At which biaxial strain in the (0001) plane does the volume per atom of AlGa3O6 (R3) reach 9.08 Å³, within 0.04 Å³? Calculations with PET-OMAD-S in UPET answer this. Values are available at -3, -1.5, 0, +1.5 and +3 %. Other settings have no entries.

First run: at +3 %, 9.79 Å³. Because stretching a crystal usually gives it more volume, a value that is too high calls for a move to 0 %. The run with 0 % gives 9.42 Å³.

Drawing a straight line through the last two results puts the target near -2.8 %. The closest setting we can use is -3 %. The result is 9.07 Å³. This is within the tolerance. The search ends here.